**K2PdCl4 (P4/mmm): setting the volume per atom through the choice of biaxial strain in the (001) plane**

I searched for the biaxial strain in the (001) plane that gives K2PdCl4 (P4/mmm) a volume per atom of 29.223 Å³, accepting a deviation of 0.040 Å³. All runs used rev-vdW-DF2 with CP2K. It should be said that the calculations are restricted to -0.75, 0, +0.75 and +1.5 %.

At -0.75 %, the calculation gives 28.373 Å³. At this point the result is too low. It is known that stretching a crystal usually gives it more volume, so the search moves to 0 %. This gives 28.661 Å³. Linearly, the target would be reached at about +1.46 %. The nearest setting available is +1.5 %, and it yields 29.246 Å³. This agrees with 29.223 Å³ within the tolerance, so no further runs are needed.